Calculations with PBEsol, done in GPAW, are used to find the biaxial strain in the (001) plane at which the minimum direct gap of InF3 (ReO3 type) comes to 4.63 eV, within a tolerance of 0.02 eV. For reference, the available settings are -3.6, -2.4, -1.2 and 0 %, and no others.

The search starts at 0 %, with a result of 4.37 eV. Since the first run already used the outermost setting and fell short, only one side of the range is left to try. With −1.2 %, the value comes out at 4.51 eV. A linear estimate from the last two runs puts the target near −2.2 %. The closest setting that can be used is −2.4 %, and it gives 4.62 eV. With this, the target of 4.63 eV is reached within the tolerance, and no further runs are needed.